The volume per atom of CO2 (P3_221) as a function of the pressure

For CO2 (P3_221), the volume per atom depends on the pressure. The aim is a volume per atom of 7.19 Å³, within 0.02 Å³. We calculate it with PBE in Quantum ESPRESSO 7.5. Only the settings 0, 2.5, 5, 7.5 and 10 GPa can be computed. Values between them are not available.

At 7.5 GPa, the starting point, the value is 7.11 Å³. So far the result is too low. It is known that pressure lowers the volume per atom. The search therefore moves to 2.5 GPa. The value there is 7.28 Å³.

A linear estimate from the last two results points to about 5.1 GPa. We take the closest setting, 5 GPa, and obtain 7.19 Å³. The target of 7.19 Å³ is thus met. The search required three runs.